At which shear strain between [010] and [001] does the mean nearest-neighbour distance of Si3GeO8 (Cmmm) come to 1.770 Å, within 0.001 Å? Calculations with PBEsol, run in Quantum ESPRESSO 7.5, are used to settle this. Runs are possible only at the following settings: 0, +1.12, +2.25 and +3.38 %.

A first calculation at 0 % yields 1.781 Å. With the starting setting at the edge of what is available and its result above the target, the search can only proceed in one direction. It moves to +1.12 %, where the calculation returns 1.777 Å.

Following a straight line through the previous two runs, the target should lie near +3.1 %. The nearest setting that can be used is +3.38 %, and it yields 1.770 Å. With this, the target of 1.770 Å is met within the tolerance, and no further runs are needed.